**Tuning the density of ZnS (P6_3mc) by biaxial strain in the (0001) plane**

At which biaxial strain in the (0001) plane does ZnS (P6_3mc) reach a density of 4.15 g/cm³, within 0.01 g/cm³? We answer this with PBEsol calculations in VASP. We can run at 0, +0.5, +1 and +1.5 % only.

The first run, at 0 %, gives 4.20 g/cm³. So far the result is too high. Given that stretching a crystal usually lowers its density, +1 % is the natural next step, and it gives 4.15 g/cm³. Since this falls within the tolerance, no further run is needed.